For ZrCoBi (half-Heusler), the biaxial strain in the (110) plane is to be found at which the mean nearest-neighbour distance comes to 2.68 Å ± 0.01 Å. Each setting is calculated with CHGNet 0.3.0 in the chgnet package. The possible settings for a run are limited to 0, +1.5, +3 and +4.5 %, so the answer has to be found among these values.

A first calculation at +3 % returns 2.66 Å.

The result falls short of the target. With only one run the direction is unclear, so +4.5 % is tried as a second point and gives 2.65 Å.

A straight line through the last two runs reaches the target at about 0.0 %. The nearest available setting is 0 %, which gives 2.71 Å.

Between 0 % and +3 % the value crosses the target. Trying +1.5 %, a setting in that interval, gives 2.68 Å.

With this the target of 2.68 Å is met within the tolerance, and the search is complete.